Here we search 8 crystals of space group P4/mmm that contain rhodium for an elastic constant C12 of 71.0 GPa. The tolerance is 3.0 GPa. We calculate one candidate after the other with PBE in VASP 6.6.1. Here is the formation energy of each candidate, as found in earlier calculations.

```
candidate  formation energy (eV/atom)
Al2RhIr                       -1.0153
Al2PtRh                       -0.9957
Y2ZnRh                        -0.6007
Al2RhRu                       -0.8866
Al2CuRh                       -0.6433
Al3RhIr2                      -0.9914
Al3Ni2Rh                      -0.7906
RhW                           -0.1646
```

Earlier results give us a rule of thumb for crystals of space group P4/mmm that contain rhodium. When the formation energy is higher, the elastic constant C12 is mostly lower. This guides which candidate we try.

1. First candidate: Al2RhRu. Its elastic constant C12 is 133.8 GPa.
2. Too high. The next candidate should have a higher formation energy. We choose Y2ZnRh, whose formation energy is -0.6007 eV/atom, and get 70.8 GPa.

The search is over after two runs: this crystal is the one we were looking for.